To find a crystal among 12 films with (110) faces whose ionisation energy equals 7.2 eV within 0.2 eV, we calculated the ionisation energy candidate by candidate using PBE0@PBE in GPAW. All calculations were performed on structures that had previously been relaxed with PBE. Values of the band gap for all candidates are available from earlier calculations and are listed below.

| candidate | crystal structure | film | band gap (eV) |
|---|---|---|---|
| HfSiO4(110) | F-43m | 8.7 Å | 3.23 |
| SrCO3(110) | Pnma | 5.6 Å | 6.00 |
| NbBO4(110) | I4_1/amd | 4.4 Å | 5.17 |
| LiZnP(110) | half-Heusler | 6.1 Å | 2.25 |
| Al3PN2(110) | Cmc2_1 | 10.1 Å | 3.80 |
| BN(110) | zinc blende | 7.7 Å | 4.60 |
| SiO2(110) | I-4 | 18.8 Å | 6.43 |
| BP(110) | – | 11 Å, P at the surface | 1.68 |
| AlN(110) | zinc blende | 7.8 Å | 4.24 |
| CaO(110) | rock salt | 6.8 Å | 4.38 |
| Pb2SeS(110) | P4/mmm | 9.2 Å | 1.94 |
| Cs2GeF6(110) | Fm-3m | 9.7 Å | 8.86 |

The choice of candidates was guided by earlier results for films with (110) faces, in which a larger band gap mostly goes together with a higher ionisation energy.

For the first candidate, HfSiO4(110), we obtain an ionisation energy of 7.5 eV.

The value exceeds the target, and we therefore selected Pb2SeS(110), whose band gap of 1.94 eV is smaller. Its calculation gives 5.1 eV.

As the value lies below the target, the search continued with LiZnP(110), which has a larger band gap of 2.25 eV and gives 5.2 eV.

With the aim of reaching 7.2 eV, the search was guided by a rule that, together with the values computed so far, narrows the band gap of the wanted crystal to between 2.25 eV and 3.23 eV. Since no candidate left untried has a band gap in this window, the search stops at this point. In three runs, the nearest value was 7.5 eV, found for HfSiO4(110).